At which pressure does the change in volume per atom of Al2O3 (R-3c) reach -2.46 %, within 0.09 %? Calculations with PBE in GPAW answer this. Runs could be performed at 1.5, 3, 4.5 and 6 GPa and at no other settings.

At 4.5 GPa, the first run yields -1.85 %.

Since the value is too high and a single run gives no direction, a second one follows at 3 GPa, yielding -1.25 %.

The last two runs, joined by a straight line, point to about 6.0 GPa. The closest available setting, 6 GPa, gives -2.43 %.

The result falls within the tolerance, which concluded the search.